## Finding the pressure that gives TaAlGe2O6 (Fm-3m) the wanted lattice parameter a

Question: which pressure brings the lattice parameter a of TaAlGe2O6 (Fm-3m) to 7.66 Å, within 0.01 Å? We use PET-OMat-S calculations in UPET to find out. Only the settings 0, 2.5, 5 and 7.5 GPa can be used for the runs.

First we calculate at 0 GPa. This gives 7.73 Å.

The value so far is too high. Since pressure usually shortens the lattice parameters, we move to 2.5 GPa. It gives 7.70 Å.

A straight line through the last two points crosses the target near 5.8 GPa. The closest setting we can run is 5 GPa. It gives 7.66 Å.

The result is within the tolerance. The search is done.